# Electron affinity among films that contain oxygen

The search looked for an electron affinity of 6.4 eV, within 0.2 eV, among 15 films that contain oxygen. Each candidate was calculated in turn in GPAW 26.7.0 at the HSE06@PBE level. The geometries used here came from an earlier relaxation with PBEsol.

Earlier calculations had given the band gap for each candidate, listed in the table below.

```
candidate       crystal structure                     film  band gap (eV)
GeSnO4(001)                P2_1/c                    9.8 Å           2.29
SiGeN2O(010)                   Cc                    5.6 Å           3.42
La2O3(0001)                 P-3m1                    6.0 Å           5.43
SnO2(110)                  rutile                   10.1 Å           2.17
LiInO2(100)              I4_1/amd                    8.7 Å           3.28
GeO2(110)                  rutile                   15.7 Å           3.15
InHO2(100)                 Pmn2_1                    6.6 Å           3.39
Si6P2N4O3(010)                  –    8 Å, P at the surface           2.40
Ga3NO3(0001)               P6_3/m                    7.8 Å           2.06
Hf2SO3(001)                     –   10 Å, S at the surface           4.02
Ga3InO6(100)                    –  12 Å, In at the surface           3.69
HfO2(001)                  rutile                    4.8 Å           4.11
HfGeO4(100)                 I-4m2                    3.8 Å           4.97
Bi2SeO2(101)               I4/mmm                    3.7 Å           2.43
SrSO3(010)                 P2_1/m                   13.1 Å           5.43
```

The search was guided by a trend seen earlier for films that contain oxygen: where the band gap was larger, the electron affinity was mostly smaller.

1. The search began with InHO2(100), which gave 4.7 eV.
2. Too low. The search moved to a smaller band gap and chose SnO2(110), at 2.17 eV, which gave 6.4 eV.

The search ended here, since this was the crystal that had been sought.